Adjusting biaxial strain in the (111) plane to reach a target minimum direct gap in BeO (zinc blende)

Using PBEsol in FLEUR MaX-R8.1, runs on BeO (zinc blende) are made at several values of biaxial strain in the (111) plane until the minimum direct gap comes to 7.42 eV, within 0.03 eV. The crystal structures were relaxed beforehand with PBE. Calculations could be carried out only at the following settings: -1.6, -0.8, 0, +0.8 and +1.6 %.

A first calculation was made at 0 %. It gave 7.22 eV. The value falls short of the target, and one run alone does not indicate the direction. A second run at -0.8 % gave 7.33 eV. According to a linear estimate based on the last two runs, the target lies at about -1.45 %. The nearest possible setting is -1.6 %, and it gave 7.44 eV. This result falls within the accepted tolerance around the target of 7.42 eV. No further setting was tested.